The task is to find a share of S replaced by Se for Li2S (antifluorite). At that share of S replaced by Se, the Young's modulus should be 72.5 GPa, within 0.5 GPa. Calculations with PET-OMAD-S in UPET answer this. The settings at which a calculation may be performed are restricted to 0, 25, 50, 75 and 100 %.

A first calculation at 50 % gives 67.3 GPa.

The result falls short of the target. A second run is needed to find the direction. At 0 % the value is 73.4 GPa.

Now the target is enclosed by the runs at 0 % and 50 %. The next setting, 25 %, sits between them. It gives 70.8 GPa.

Between 0 % and 25 % there is no other setting. The target, 72.5 GPa, falls between their results. Neither is close enough. The best result is 73.4 GPa, from 0 %. Interpolating linearly gives an estimate of about 9 %.